# Films with (11-20) faces that contain nitrogen: search by band gap

Problem: which of 9 films with (11-20) faces that contain nitrogen has a band gap of 1.54 eV within 0.10 eV? The band gap is calculated one candidate at a time with PBE in CP2K 2026.2. The table lists the mean nearest-neighbour distance of each candidate as obtained in earlier calculations.

```
candidate	crystal structure	film	mean nearest-neighbour distance (Å)
BN(11-20)	wurtzite	5.1 Å	1.469
NbN(11-20)	WC type	8.8 Å	2.169
Nb2InN3(11-20)	–	9 Å, In at the surface	2.149
Nb2N(11-20)	P-31m	10.5 Å	2.129
TaN(11-20)	WC type	7.3 Å	2.142
AlBN2(11-20)	P3m1	7.1 Å	1.597
ScAlN2(11-20)	R3m	8.2 Å	1.921
Ca2N(11-20)	–	9 Å, Ca at the surface	2.302
ScInN2(11-20)	R-3m	6.6 Å	2.133
```

Among films with (11-20) faces that contain nitrogen, a larger mean nearest-neighbour distance has in earlier results mostly gone with a smaller band gap. The choice of candidates follows this rule.

BN(11-20) is calculated first. Its band gap is 3.93 eV. Too high. Next: ScAlN2(11-20), with a larger mean nearest-neighbour distance (1.921 Å). Result: 1.87 eV. The value is above the target, which calls for a larger mean nearest-neighbour distance. Nb2N(11-20), at 2.129 Å, gives 0.00 eV. The search ends without a result. From the results so far and the rule that guided the search, the wanted crystal should have a mean nearest-neighbour distance between 1.921 Å and 2.129 Å. No untried candidate lies in this range. The closest result is that of ScAlN2(11-20), 1.87 eV.